# Controlling the volume per atom of TiWO4 (Cmmm) through the biaxial strain in the (100) plane

To determine the biaxial strain in the (100) plane at which TiWO4 (Cmmm) attains a volume per atom of 10.785 Å³, within 0.010 Å³, a series of PBE calculations was carried out in SIESTA. Only the settings -1.5, -1, -0.5 and 0 % can be examined, as the runs are restricted to these values.

The search begins at 0 %, where the value is 11.053 Å³. It is known that stretching a crystal usually gives it more volume. As the result so far was too high, the search continued with −0.5 %, yielding 10.963 Å³. From the last two runs, a linear estimate puts the target at roughly −1.49 %. The closest setting that can be used is −1.5 %, where the value is 10.783 Å³. This is close enough to the target of 10.785 Å³, and the search ended after three runs.

A summary of every run described above, listed in chronological order, is provided in the table below.

| strain (%) | volume per atom (Å³) |
|---|---|
| 0 | 11.053 |
| −0.5 | 10.963 |
| −1.5 | 10.783 |